Using Quantum ESPRESSO with PBE, we vary the pressure for KLaZrTiO6 (P2/m) until its lattice parameter c comes to 5.734 Å, within 0.004 Å. We can run the calculation at 0, 1.5, 3, 4.5 and 6 GPa, but not at any other setting.

At 0 GPa, the first result is 5.809 Å. The current result is too high, and pressure usually shortens the lattice parameters. The search accordingly continues with 3 GPa and obtains 5.769 Å.

The straight line through the last two results meets the target at roughly 5.6 GPa. Running at the nearest setting, 6 GPa, gives 5.732 Å. This is within the tolerance, so the search stops here.